Using SIESTA with PBEsol, we calculate the mean nearest-neighbour distance of 16 crystals of space group P2/m, one at a time, until one reaches 1.85 Å within 0.04 Å.

The table below gives the known mean atomic mass of every candidate.

```
candidate   mean atomic mass (u)
YScAlGaN4                   35.8
HfV3O8                      38.3
La4Se3O3                    84.1
Ti3SiO8                     25.0
HfTi3O8                     37.5
NbVW2                      127.9
BaCaMg4As4                  57.4
NbMo                        94.4
TaVO5                       44.6
MgAl5                       26.5
SnPbSeS                    109.2
YScO3                       36.4
GeSn3O8                     46.4
HfTaNb2N4                   75.2
Co2CuPtO4                   55.1
WMo3                       117.9
```

Earlier results for crystals of space group P2/m show that those with a higher mean atomic mass mostly have a larger mean nearest-neighbour distance, which guides our choice among them. The first candidate is GeSn3O8, with a mean nearest-neighbour distance of 2.01 Å. To bring the value down, the search moves to a lower mean atomic mass and takes YScO3 (36.4 u), which gives 2.13 Å. The result for YScO3 moved away from the target, against the rule of thumb, so the mean atomic mass is not all that counts. We continue the search. To bring the value down, the search moves to a lower mean atomic mass and takes Ti3SiO8 (25.0 u), which gives 1.87 Å. This is the crystal we were after, which completes the search.